Target: a minimum direct gap of 1.78 eV for SnSiO4 (Cmmm), within 0.03 eV. To get there, the biaxial strain in the (001) plane is changed and each run is calculated in GPAW with PBEsol+D3(BJ). Relaxation of the structures was done separately, with PBEsol, before the runs listed here. The available settings are -2, -1, 0, +1 and +2 %, and no others can be run.

Run 1, at +1 %, yields 1.94 eV. The value is above the target. To learn the direction, 0 % is tried next and gives 2.10 eV. Drawing a straight line through the two latest results points to roughly +2.0 %. At +2 %, the nearest setting, the value is 1.80 eV. This meets the target of 1.78 eV. Search ends.